### Dependence of the minimum direct gap of BN (zinc blende) on the thickness of a film with (110) faces

A search was made for the thickness of a film with (110) faces at which the minimum direct gap of BN (zinc blende) equals 3.045 eV to within 0.090 eV, using RPBE as implemented in GPAW 26.7.0. The crystal structures used in these calculations had previously been relaxed with PBE. Only the settings 3.8, 6.4, 9 and 11.5 Å can be examined, as the runs are restricted to these values.

Starting at 9 Å, the calculation gives 2.767 eV. The result lies below the target. To find out which way to go, a further run at 11.5 Å was performed, which gives 3.003 eV. That result falls within the tolerance, which brought the search to an end.